Target for this search: a strain normal to the plane of 1.16 % for Zr4HfN5 (R-3m), within 0.20 %, set by choosing the biaxial strain in the (0001) plane. The runs are done with PBE in VASP. We can run the calculations at -2, -1, +1 and +2 %, and at no other settings.

A first run at +2 % comes out at -1.65 %.
So far the result is too low. It is known that a crystal that is stretched in a plane usually gets thinner across it. Following this, the search moves to -1 % and obtains 0.84 %.
The last change moved toward the target without reaching it, and -2 %, further on, gives 1.71 %.
At this point the search stops with no setting inside the tolerance. For the neighbours -2 % and -1 % the results enclose 1.16 %, and the nearer one is -1 %, with 0.84 %. Drawing a straight line between the two results gives about -1.4 % for the target.